**Matching a required minimum direct gap within crystals of three elements**

This section searches 8 crystals of three elements for a minimum direct gap of 4.3 eV ± 0.1 eV. Calculations use PBEsol+D3(BJ) in GPAW 26.7.0, one candidate at a time.

Table: formation energy per candidate, from earlier calculations.

<table>
<tr><th>candidate</th><th>structure</th><th>formation energy (eV/atom)</th></tr>
<tr><td>Na2BrCl</td><td>R-3m</td><td>-1.8925</td></tr>
<tr><td>MgZnF4</td><td>Cmmm</td><td>-2.9030</td></tr>
<tr><td>Zn3BeTe4</td><td>P3m1</td><td>-0.2921</td></tr>
<tr><td>Zn3SeS2</td><td>P6_3mc</td><td>-0.7731</td></tr>
<tr><td>LiGaC</td><td>half-Heusler</td><td>0.0870</td></tr>
<tr><td>CdHgS2</td><td>P-4m2</td><td>-0.4674</td></tr>
<tr><td>NaInCl4</td><td>R-3m</td><td>-1.3455</td></tr>
<tr><td>KCdF3</td><td>cubic perovskite</td><td>-2.4082</td></tr>
</table>

For crystals of three elements, earlier results indicate that the minimum direct gap is mostly smaller where the formation energy is higher. Candidates are selected accordingly.

1. The first candidate is KCdF3. Its minimum direct gap is 4.9 eV.
2. Since the value is above the target, Na2BrCl is chosen for its higher formation energy (-1.8925 eV/atom). Result: 4.3 eV.

Search complete: this crystal meets 4.3 eV.